We sought which of 12 crystals of space group Imm2 that contain sulfur has a maximum zone-centre phonon frequency without LO shift of 334 cm⁻¹, within 5 cm⁻¹, calculating the maximum zone-centre phonon frequency without LO shift one candidate at a time with Stillinger-Weber in LAMMPS 22 Jul 2025.

The table below gives the known mean atomic mass for all candidates.

| candidate | mean atomic mass (u) |
|---|---|
| Zn2HgSeS2 | 79 |
| Cd5TeSe2S2 | 91 |
| ZnCd4Se3S2 | 82 |
| Zn3TeSeS | 72 |
| Cd3TeSeS | 96 |
| Hg7Se6S | 136 |
| Hg3TeSeS | 140 |
| CdHg2Se2S | 117 |
| ZnCd4Se2S3 | 77 |
| Cd2HgSe2S | 103 |
| Zn3Hg2SeS4 | 80 |
| Zn5TeSe3S | 72 |

The choice among the candidates is guided by earlier results for crystals of space group Imm2 that contain sulfur, in which a higher mean atomic mass mostly came with a lower maximum zone-centre phonon frequency without LO shift.

We began with ZnCd4Se2S3, whose maximum zone-centre phonon frequency without LO shift comes out as 424 cm⁻¹. Being too high, this led us to a candidate with a higher mean atomic mass, namely CdHg2Se2S (117 u), for which the calculation gives 351 cm⁻¹. The value lies above the target, and the next candidate, Hg7Se6S, has a higher mean atomic mass of 136 u. It yields 333 cm⁻¹. The search therefore ends with this crystal, which is the one that was sought.